Searching crystals of three elements for a target mean nearest-neighbour distance

The question is which of 12 crystals of three elements has a mean nearest-neighbour distance of 2.0332 Å, within 0.0300 Å. The mean nearest-neighbour distance is calculated with HSE06 in the unnamed plane-wave code, one candidate at a time. The table gives the known mean atomic mass of every candidate.

```
candidate         structure  mean atomic mass (u)
Si4GeC3               P-43m                    28
Al3AsN2               I-4m2                    31
LiTaO3     cubic perovskite                    47
NbNi2Si2             I4/mmm                    53
InAu2Sn               P-3m1                   157
MgZnSe2                 R3m                    62
NiPdGe2              P2_1/m                    78
BaPtSi3                I4mm                    83
KNbO3                  P4mm                    36
NbMo2N3              P6_322                    54
BaTiS3     cubic perovskite                    56
HfSiC2                P-4m2                    58
```

Among crystals of three elements, a higher mean atomic mass mostly goes with a larger mean nearest-neighbour distance, according to earlier results. The search uses this trend to pick the next candidate.

The first candidate is MgZnSe2, with a mean nearest-neighbour distance of 2.5018 Å. A value that is too high calls for a lower mean atomic mass, so Al3AsN2, whose mean atomic mass is 31 u, is calculated next, giving 2.0176 Å. This crystal is the one sought, which ends the search after two runs.